Task: find which of 14 crystals of space group P2/m that contain oxygen has a volume per atom of 12.094 Å³, within 0.400 Å³. The volume per atom is calculated for one candidate at a time with SevenNet-l3i5 in SevenNet.

The following table gives the mean atomic mass of every candidate, known in advance.

| candidate | mean atomic mass (u) |
|---|---|
| SiSn3O8 | 43 |
| GaInSnO5 | 48 |
| HfGe3O8 | 44 |
| InAgSO | 68 |
| HfRu2MoO8 | 50 |
| Hf2TiNbO8 | 52 |
| Ag4OF | 78 |
| HfSn3O8 | 55 |
| Si3GeO8 | 24 |
| VAlCd4O8 | 47 |
| Sr4ZrHfO8 | 53 |
| HfSi3O8 | 33 |
| Hf3SiO8 | 58 |
| Y4S3O3 | 50 |

In earlier results on crystals of space group P2/m that contain oxygen, mean atomic masses and volumes per atom mostly rise together, a higher mean atomic mass going with a larger volume per atom. The search relies on this. The search starts with HfSn3O8, whose volume per atom comes out as 12.661 Å³. The result lies above the target, so the search moves to a lower mean atomic mass. Sr4ZrHfO8, at 53 u, gives 15.290 Å³. The step to Sr4ZrHfO8 led away from the target, which shows that mean atomic mass is only a rough guide. The search proceeds. To lower the result, SiSn3O8 is tried, with a lower mean atomic mass of 43 u. It gives 11.371 Å³. The last two results give a linear estimate of about 45 u for the mean atomic mass, so HfGe3O8, at 44 u, is next. It gives 10.468 Å³. The result for HfGe3O8 moved away from the target, against the rule of thumb, so mean atomic mass is not all that counts. The search continues. Since the value is too low, the next candidate is Hf2TiNbO8, whose mean atomic mass is higher (52 u). Result: 12.130 Å³. With this crystal the target 12.094 Å³ is met, and the search ends after five runs.